Finding the biaxial strain in the (0001) plane at which GeSiC2 (R3m) reaches a chosen volume per atom

Calculations with optB88-vdW in VASP 6.6.1 are used to find out which biaxial strain in the (0001) plane brings the volume per atom of GeSiC2 (R3m) to 12.641 Å³, to within 0.030 Å³. It should be kept in mind that runs are possible only at 0, +1, +2 and +3 %.

The search starts at 0 %, where the result is 11.955 Å³. At this stage the value is too low. Since stretching a crystal usually gives it more volume, the search moved to +2 %, and the calculation there gave 12.399 Å³. A straight line through the last two runs reaches the target at about +3.1 %. The nearest setting available is +3 %, which gives 12.625 Å³. This is within the tolerance of the target, so the search ends here.